### Locating a crystal of a given effective hole mass among crystals of space group R3m

The target is an effective hole mass of 1.10 mₑ, within 0.04 mₑ, among 15 crystals of space group R3m. We evaluate the candidates singly with r2SCAN in VASP.

From earlier calculations, the minimum direct gap of each candidate is known:

| candidate | minimum direct gap (eV) |
|---|---|
| IrHS2 | 1.77 |
| MgZn4Te5 | 1.83 |
| Zn2Cd3Se2S3 | 1.20 |
| ZnS | 2.75 |
| Ga5As2P3 | 1.48 |
| AlGa4Sb5 | 0.51 |
| CsLuBr2Cl2 | 4.91 |
| CuSiPS | 1.20 |
| AlGaAsP | 1.68 |
| Zn3BeTe4 | 2.14 |
| ZrSi4C5 | 0.97 |
| GaBSbAs | 1.08 |
| AlCdSbSe | 0.88 |
| ZnAl3GaCdO8 | 3.51 |
| Al2Ga2InP5 | 1.62 |

The search draws on earlier results for crystals of space group R3m, in which the effective hole mass is mostly larger where the minimum direct gap is larger. The first candidate is Ga5As2P3, and its effective hole mass comes out as 0.20 mₑ. Too low. The next candidate, ZnAl3GaCdO8, has a larger minimum direct gap (3.51 eV) and yields 1.09 mₑ. That matches the target of 1.10 mₑ, and the search stops after two runs.